We calculate the mean nearest-neighbour distance of NaCl (rock salt) with PBE in GPAW at several values of the thickness of a film with (110) faces until it equals 2.7625 Å within 0.0070 Å. Runs can be made at 4, 8.1, 12.1 and 16.1 Å only.

At 4 Å: 2.6498 Å. Since the first run, at an end setting, already gave a value that is too low, only one side is left. Next: 12.1 Å, giving 2.7649 Å. This is within the tolerance of the target, so the search ends.